The basal-plane lattice thermal conductivity at 300 K of Si3Ge (P-4m2) as a function of pressure

At which pressure does the basal-plane lattice thermal conductivity at 300 K of Si3Ge (P-4m2) come to 97.98 W/(m K), within 0.50 W/(m K)? We answer this with PET-MAD-S 1.6 calculations in UPET. Runs are available at 0, 1.5, 3 and 6 GPa and at no other setting.

A first calculation at 0 GPa gives 90.50 W/(m K). Because the first run sits at an extreme setting and falls short of the target, every remaining candidate lies on one side of it. The next run uses 3 GPa and yields 98.10 W/(m K). This falls inside the tolerance, and no further run is needed.